Films that contain antimony: screening for a target ionisation energy

Target for this search: an ionisation energy of 4.807 eV, within 0.030 eV, among 12 films that contain antimony. The candidates are calculated one by one with revPBE in GPAW. Structural relaxation was carried out separately, with PBE, before the present calculations.

For each candidate, the band gap is available from earlier work and is summarised here.

```
candidate          crystal structure                    film  band gap (eV)
Ga2SbP(110)                        –   9 Å, P at the surface            0.4
CoSbS(001)                     P2_13                  11.7 Å            0.2
Zr2Rh2BiSb(11-20)                R3m                   9.0 Å            0.2
AlGaSbP(11-20)                  P3m1                   8.3 Å            1.2
In2SbAs(11-20)                   R3m                   9.1 Å            0.7
Sb4Te5Se(010)                   C2/m                   8.5 Å            0.9
GaSb(110)                          –  9 Å, Sb at the surface            0.6
Al4Ga2Sb3As3(100)                  –  8 Å, Sb at the surface            0.6
GaAlSb2(11-20)                   R3m                   8.8 Å            0.8
AlInSbP(11-20)                   R3m                   4.3 Å            1.7
Ga4SbAsP2(100)                     –  8 Å, Sb at the surface            1.5
GaInSbAs(11-20)                 P3m1                   8.7 Å            1.0
```

In earlier work on films that contain antimony, crystals with a larger band gap have mostly shown a higher ionisation energy. The next candidate is chosen with this in mind.

The first calculation, for CoSbS(001), yielded 4.402 eV. The result falls short of the target. The next candidate is therefore In2SbAs(11-20), whose band gap is larger at 0.7 eV. Its result was 4.653 eV. A linear estimate from the last two results placed the target at a band gap of about 1.0 eV. The nearest candidate left was GaInSbAs(11-20) (1.0 eV), which gave 4.824 eV. The result matches the target of 4.807 eV, so this is the crystal that was looked for. The search took three runs.